Using MACE with MACE-MPA-0, the maximum zone-centre phonon frequency without LO shift is calculated for candidates from 11 crystals of space group Cm, one at a time, until one reaches 267.70 cm⁻¹ within 20.00 cm⁻¹.

The candidates and their mean nearest-neighbour distance, as obtained in earlier calculations, are tabulated below.

| candidate | mean nearest-neighbour distance (Å) |
|---|---|
| Zn3Sn2Se4S | 2.539 |
| LaY2Sc3O9 | 2.142 |
| NbAl2SbO8 | 1.880 |
| ZrHf2Ti3N6 | 2.135 |
| Al5SbAs5P | 2.459 |
| NbIn2SbO8 | 1.984 |
| Na3Cu5O4 | 1.973 |
| AlInO3 | 1.917 |
| NbGa2SbO8 | 1.922 |
| Zn3HgTeS3 | 2.442 |
| Ta2W3N5 | 2.162 |

The choice is guided by earlier results for crystals of space group Cm, in which a larger mean nearest-neighbour distance usually accompanies a lower maximum zone-centre phonon frequency without LO shift. The first candidate is AlInO3, whose maximum zone-centre phonon frequency without LO shift comes out at 690.50 cm⁻¹. Since the result is above the target, Zn3HgTeS3 is chosen next for its larger mean nearest-neighbour distance of 2.442 Å. Its result is 274.80 cm⁻¹. The result is within tolerance of the target, which identifies this as the crystal sought.